For LaTi3Si4 (Pm), the lattice parameter b depends on the share of Si replaced by Sb. Runs with PET-OMAD-S in UPET find the share of Si replaced by Sb that gives 3.8118 Å, within 0.0050 Å. The choice of setting is limited to 0, 6.25, 12.5 and 25 %.

The search starts at 6.25 %. The result is 3.7419 Å.

The value so far is too low. A second run follows at 25 %, to see which way to go. Result: 3.8086 Å.

This matches 3.8118 Å within the tolerance. The search stops after two runs.